### Candidate search for a specified band gap among crystals of three elements

This search looked for a crystal among 17 crystals of three elements whose band gap was 1.897 eV to within 0.200 eV. Each candidate was calculated separately with HSE06 in VASP 6.6.1. The crystal structures had been relaxed with PBE before these calculations. Values of mean atomic mass, available in advance for all candidates, are listed here.

| candidate | mean atomic mass (u) |
|---|---|
| CaTiO3 (I4/mcm) | 27.19 |
| Pb3TeSe2 (C2/m) | 151.19 |
| SrZrO3 (Amm2) | 45.37 |
| InAlN2 (R-3m) | 42.45 |
| LuGaO3 (R32) | 58.54 |
| NaLiSe (half-Heusler) | 36.30 |
| Gd2SeO2 (P-3m1) | 85.09 |
| Li2ZrN2 (P-3m1) | 26.62 |
| KYS2 (R-3m) | 48.03 |
| ZrSi3Ge4 (P3m1) | 58.25 |
| LaFeO3 (P3m1) | 48.55 |
| BaTiO3 (C222_1) | 46.64 |
| SrMgCl4 (P4/mmm) | 42.29 |
| Rb5NaSe3 (P-62m) | 76.36 |
| Cd3SeS2 (P3m1) | 80.05 |
| Al3InSb4 (Pmm2) | 85.35 |
| HgZnTe2 (P3m1) | 130.29 |

The choice was guided by earlier results for crystals of three elements: in most of them, a higher mean atomic mass came with a smaller band gap. For the first candidate, Cd3SeS2, the calculated band gap was 1.657 eV. To bring the value up toward the target, Rb5NaSe3 was taken next for its lower mean atomic mass of 76.36 u. The result was 1.879 eV. The tolerance was met with this crystal, and the search ended.